At which biaxial strain in the (001) plane does the density of V3B2 (P4/mbm) come to 5.946 g/cm³, within 0.009 g/cm³? The search answers this with SevenNet-l3i5 calculations in SevenNet. Calculations are available only at -1.6, -0.8, 0, +0.8 and +1.6 %.

A first calculation at 0 % yields 5.849 g/cm³. A result that is too low calls for a change of setting. The change is chosen because stretching a crystal usually lowers its density. −0.8 % is taken next. It yields 5.896 g/cm³.

By a straight line through the last two results, the target lies at about −1.65 %. Of the available settings, −1.6 % is nearest. It yields 5.941 g/cm³. This is within the tolerance. The search ends here.